Finding a crystal with a set formation energy among crystals of space group Pmmm that contain oxygen

This search asks which of 12 crystals of space group Pmmm that contain oxygen has a formation energy of -2.035 eV/atom, within 0.050 eV/atom. We calculate the formation energy with PBE in CP2K 2026.2, one candidate at a time.

Earlier calculations give the mean nearest-neighbour distance of each candidate, listed below.

\begin{tabular}{lr}
\hline
candidate & mean nearest-neighbour distance (Å) \\
\hline
BaSrHfSnO6 & 2.247 \\
NbWO4 & 2.001 \\
SiGe3O8 & 1.870 \\
RuWO4 & 1.958 \\
W2SiGeO8 & 1.883 \\
IrWO4 & 1.975 \\
BaSrTiSnO6 & 2.181 \\
BaSrZrSnO6 & 2.267 \\
HfTi2WO8 & 1.993 \\
SrHfTiPbO6 & 2.167 \\
BaSrHfTiO6 & 2.180 \\
Si2GeSnO8 & 1.863 \\
\hline
\end{tabular}

Earlier results for crystals of space group Pmmm that contain oxygen show that those with a larger mean nearest-neighbour distance mostly have a lower formation energy. This guides the choice among the candidates.

IrWO4 comes first and gives a formation energy of -1.321 eV/atom. That is too high, so the next candidate has a larger mean nearest-neighbour distance: SrHfTiPbO6, at 2.167 Å. It gives -2.861 eV/atom. To raise the value, the next candidate is HfTi2WO8, with a smaller mean nearest-neighbour distance of 1.993 Å. It gives -2.811 eV/atom. The results so far and the search rule suggest that the wanted crystal should have a mean nearest-neighbour distance between 1.975 Å and 1.993 Å. No untried candidate falls in this range, so the search stops here. Across three runs, the closest value is -1.321 eV/atom, for IrWO4.